**Picking a candidate from crystals of three elements with a given minimum direct gap**

Out of 10 crystals of three elements, the goal is one with a minimum direct gap of 3.3 eV, within 0.1 eV. Candidates are calculated one after another with r2SCAN in VASP. Previous calculations have already provided the mean nearest-neighbour distance of all candidates, as shown here:

| candidate | structure | mean nearest-neighbour distance (Å) |
|---|---|---|
| Cd3PbS4 | R3m | 2.5804 |
| ZrTiS4 | C2/m | 2.4058 |
| LiSnN | P6_3mc | 2.1993 |
| MgV2O6 | Fm-3m | 1.9216 |
| WTeO6 | Cmmm | 1.8923 |
| SrZn2As2 | P-3m1 | 2.6600 |
| Pb5SeS4 | C2/m | 2.9869 |
| Ti3SiO8 | Pm | 1.7691 |
| GaHO2 | Pmn2_1 | 1.3798 |
| SiCO4 | P321 | 1.4723 |

What helps in picking candidates is that, for crystals of three elements, earlier results mostly pair a larger mean nearest-neighbour distance with a smaller minimum direct gap.

1. For Cd3PbS4, the first one tried, the minimum direct gap is 1.8 eV.
2. That is too low, so the next candidate should have a smaller mean nearest-neighbour distance: LiSnN, with 2.1993 Å. It gives 2.1 eV.
3. The result is below the target, so I moved to a crystal with a smaller mean nearest-neighbour distance, namely WTeO6 (1.8923 Å). That gives 1.7 eV.
4. The result for WTeO6 moved away from the target. The mean nearest-neighbour distance is a guide here, not the whole story. We are below the target, so I chose SiCO4, which has a smaller mean nearest-neighbour distance (1.4723 Å). The calculation gives 6.6 eV.
5. Drawing a straight line through the last two points, the target sits near a mean nearest-neighbour distance of 1.7552 Å. The closest remaining crystal is Ti3SiO8, at 1.7691 Å, which gives 3.3 eV.

So this crystal is the one, found after five runs.